At what biaxial strain in the (001) plane does the strain normal to the plane of CdTe (zinc blende) come to −3.2 %, within 0.3 %? Calculations with PBE in VASP answer this. The available settings are limited to -2.4, -1.2, +1.2 and +2.4 %.

We start at −1.2 % and get 1.5 %.

Our current value is too high, and a crystal that is stretched in a plane usually gets thinner across it. The search therefore moves to +2.4 %, which gives −3.2 %.

The search is complete after two runs. The setting +2.4 % gives −3.2 %, which meets the target of −3.2 %.